The question here is which of 12 crystals of space group R3m has a longitudinal speed of sound of 3.8 km/s, within 0.1 km/s. The longitudinal speed of sound is calculated for one candidate at a time with PET-MAD-S 1.6 in UPET. From earlier calculations, the volume per atom is available for every candidate. These values appear in the table that follows.

| candidate | volume per atom (Å³) |
|---|---|
| K3Li3AsP | 27.39 |
| WSiC2 | 11.40 |
| Ga5As2P3 | 21.22 |
| TaNb3VN5 | 10.38 |
| Zn5Cd2Se7 | 24.40 |
| Sr2CdPt | 36.39 |
| Zn5Te4Se | 27.35 |
| Sc2CS | 20.03 |
| Al3In2As3P2 | 24.03 |
| MgZn4SeS4 | 20.81 |
| Ga7Sb6As | 28.03 |
| Zn7Se3S4 | 20.90 |

As earlier results for crystals of space group R3m show, those with a larger volume per atom tend to have a lower longitudinal speed of sound, which serves as a guide in choosing candidates. For Zn5Cd2Se7, the first candidate, the longitudinal speed of sound comes out as 4.0 km/s. Since the value is too high, a crystal with a larger volume per atom is chosen next. This is Zn5Te4Se, with 27.35 Å³, and it gives 3.8 km/s. With this result inside the tolerance, the search among crystals ends after two runs.